The task is to find which of 11 crystals of four elements has a shear modulus of 109 GPa, within 4 GPa. The shear modulus is calculated for one candidate at a time with r2SCAN in VASP.

The table below lists the formation energy of each candidate, taken from earlier calculations.

```
candidate   structure  formation energy (eV/atom)
Ga6SbAsP4        C222                     -0.4211
BeAg2PbS4       I-42m                     -0.3988
Cs2AgBiBr6      Fm-3m                     -1.4196
Ba2YNbO6        Fm-3m                     -3.4534
CdSnAsP            Cc                     -0.1839
Sr2TiSnO6       Fm-3m                     -2.9905
Mg4AsBr4Cl        P-6                     -1.4949
Rb2NbBiO6       Fm-3m                     -1.9796
Si2GeSnO8        Immm                     -2.2927
TaPbAsO6         P312                     -2.0689
TaNbIn2O8          P2                     -2.6072
```

Within crystals of four elements, earlier results associate a higher formation energy mostly with a lower shear modulus, which guides the choice.

Starting with CdSnAsP, the calculated shear modulus is 29 GPa. The result is too low. The next candidate therefore has a lower formation energy: TaPbAsO6, at -2.0689 eV/atom, which gives 50 GPa. Since the value falls short of the target, the search moves to a lower formation energy and takes Sr2TiSnO6 (-2.9905 eV/atom). Its result is 106 GPa. This meets the target within the tolerance, and the crystal sought is thus identified.